We have 14 crystals of three elements. We want one with a minimum direct gap of 2.534 eV, give or take 0.200 eV. Each candidate is calculated separately with PBEsol+D3(BJ) in SIESTA 5.4.2.

The next table shows one known value per candidate. It is the volume per atom, taken from earlier calculations.

| candidate | structure | volume per atom (Å³) |
|---|---|---|
| AlGa3Sb4 | Cm | 28.283 |
| NaTlO2 | R-3m | 13.228 |
| LuOF | R-3m | 12.147 |
| HgCdTe2 | P3m1 | 33.502 |
| AlInO3 | P6_3/mmc | 10.918 |
| Al2HgS4 | I-4 | 21.035 |
| MgSiO3 | Cmcm | 8.069 |
| Al2GaN3 | I-4m2 | 10.671 |
| GaInS2 | R3m | 22.498 |
| MgZn2O3 | P-3m1 | 9.381 |
| Cd2HgS3 | P3m1 | 24.487 |
| Ga2AsP | P3m1 | 21.133 |
| Al2InP3 | Imm2 | 21.649 |
| ZnHgSe2 | P-4m2 | 24.592 |

For crystals of three elements, a larger volume per atom mostly goes with a smaller minimum direct gap. Earlier results show this. It helps us pick the next candidate. The first candidate is LuOF. Its minimum direct gap comes out as 5.141 eV. This result is too high. So we pick a crystal with a larger volume per atom. We choose Cd2HgS3, whose volume per atom is 24.487 Å³. It gives 0.575 eV. A linear estimate from the last two results places the target near a volume per atom of 19.193 Å³. The closest remaining candidate is Al2HgS4, at 21.035 Å³, giving 2.487 eV. This is the crystal we were looking for. The search stops here.